For ZrAlCN (P4/mmm) I look for the biaxial strain in the (001) plane that brings the strain normal to the plane to 0.93 % within 0.09 %. The runs are PET-OMAD-S calculations done in UPET. Only the settings -1.5, -0.75, +0.75 and +1.5 % are open to calculation.

At -0.75 % the result is 0.42 %.

So far the result is too low. It is known that a crystal that is stretched in a plane usually gets thinner across it. This points me to -1.5 %, and that run gives 0.87 %. The result falls inside the tolerance, and I stop the search at this point.